## Picking one of the films with (10-10) faces by its surface energy

The task was to find a crystal with a surface energy of 1.3 J/m², within 0.1 J/m², among 14 films with (10-10) faces. Calculations used SevenNet-0 in SevenNet, one crystal after another. We started from earlier results. The table gives the mean nearest-neighbour distance for each candidate.

```
candidate         crystal structure    film  mean nearest-neighbour distance (Å)
CaGe2(10-10)                 P6_3mc  13.8 Å                                2.692
AlInS3(10-10)                   R-3   3.7 Å                                2.339
ThAlRh(10-10)                 P-62m  18.4 Å                                2.751
ZrReSi(10-10)                 P-62m   6.0 Å                                2.560
FeGe(10-10)                  P6/mmm  10.0 Å                                2.440
AlCo(10-10)                    R-3m   4.7 Å                                2.420
LiC6(10-10)                  P6/mmm   3.7 Å                                1.457
YGaPb(10-10)                  P-62m  13.3 Å                                2.935
PdTe2(10-10)              CdI2 type   7.1 Å                                2.671
CdTe(10-10)                wurtzite   8.1 Å                                2.790
CoNi(10-10)                    R-3m   4.9 Å                                2.433
Li5Al4(10-10)                 P-3m1   3.8 Å                                2.696
Ti3Nb3Bi2(10-10)                R32   8.7 Å                                2.711
Ta2NbC3(10-10)                P-3m1   8.2 Å                                2.110
```

We relied on a trend seen in films with (10-10) faces. Where the mean nearest-neighbour distance was larger, the surface energy was mostly lower. The next candidate was picked on that basis.

A first calculation on CoNi(10-10) gave a surface energy of 2.3 J/m². This was too high. We picked ThAlRh(10-10), with a larger mean nearest-neighbour distance of 2.751 Å. The result was 1.1 J/m². Fitting a straight line to the last two results gave a mean nearest-neighbour distance of about 2.698 Å. The next run was on Li5Al4(10-10), with 2.696 Å. The value was 0.7 J/m². Li5Al4(10-10) did not follow the rule. Its result moved away from the target. Mean nearest-neighbour distance alone did not decide the outcome. We continued. To bring the value up, I chose FeGe(10-10), whose mean nearest-neighbour distance is smaller at 2.440 Å. Its result was 1.4 J/m². That result lay within the tolerance. This was the crystal looked for, found after four runs.